## Al2GaAs3 (P3m1): mean nearest-neighbour distance against biaxial strain in the (0001) plane

Which biaxial strain in the (0001) plane brings the mean nearest-neighbour distance of Al2GaAs3 (P3m1) to 2.438 Å? We accept results within 0.002 Å. Each run is done with VASP 6.6.1 at the PBEsol level. The list of possible settings is fixed: -2.4, -1.2, 0, +1.2 and +2.4 %. Runs at other settings are not possible.

We start at 0 %. The result is 2.456 Å. The last result is too high. The relevant physics is that stretching a crystal usually moves its atoms apart. -2.4 % lies on the side this suggests. Its result is 2.422 Å. A straight line through the last two points hits the target near -1.3 %. Running at -1.2 %, the closest setting, gives 2.439 Å. The result falls within the tolerance. The search is done, with three runs in total.